The aim was to find the strain along [11-20] under uniaxial stress at which the transverse strain of InCuSeS (R3m) reached −0.201 %, within 0.030 %. This was answered with PET-MAD-S 1.6 calculations in UPET. Only the settings -1, -0.5, +0.5 and +1 % were available for the runs.

The first run, at −1 %, gave 0.270 %. The result up to this point was too high, and a crystal that is stretched in one direction usually shrinks across it. The search therefore went on with +0.5 %, which gave −0.183 %. That met the target of −0.201 % within the tolerance, so the search stopped.